The aim was to find the thickness of a film with (010) faces at which the mean nearest-neighbour distance of ZnGeN2 (P2_1/c) reached 1.862 Å, within 0.002 Å. This was answered with PBEsol calculations in VASP 6.6.1. Runs were possible only at the following settings: 6.4, 9.6, 12.7 and 15.9 Å.

The search began at 6.4 Å, which gave 1.840 Å. With the first run already at the end of the available settings and its result too low, only one side was left to search. The run at 12.7 Å followed and gave 1.868 Å. The target lay between the results at 6.4 Å and 12.7 Å, so the next run was made at 9.6 Å, between the two. It gave 1.861 Å. This was close enough to 1.862 Å, and the search was closed after three runs.